At which strain along [001] under uniaxial stress does the mean nearest-neighbour distance of RhIr (Pmmm) reach 2.6937 Å, within 0.0020 Å? Calculations with PET-MAD-S 1.6 in UPET answer this. Calculations are available only at -1.5, -1, -0.5 and 0 %.

A first run at -1 % yields 2.6678 Å. The value so far is too low. Since stretching a crystal usually moves its atoms apart, the next setting is -0.5 %, which gives 2.6813 Å. The last two runs, joined by a straight line, point to about -0.04 %. At 0 %, the nearest available setting, the value is 2.6938 Å. This meets the target of 2.6937 Å within the tolerance after three runs.